### Band gap of LaGa2BiO6 (P4/mmm) as a function of pressure

Calculations with LDA in GPAW 26.7.0 are used to find the pressure that gives LaGa2BiO6 (P4/mmm) a band gap of 2.518 eV, with a tolerance of 0.010 eV. Structural relaxation had been carried out beforehand with PBE. Runs are available at 0, 3, 6, 9 and 12 GPa and at no intermediate or further settings.

At 9 GPa, the first calculation gives 2.647 eV. Too high a value was obtained. With only one run the direction is unknown, so a second one is done at 6 GPa. It gives 2.582 eV.

Drawing a straight line through the last two points puts the target near 3.0 GPa. The run at 3 GPa, the nearest available setting, gives 2.512 eV. The result is within the tolerance, which ends the search. In total, three runs were needed.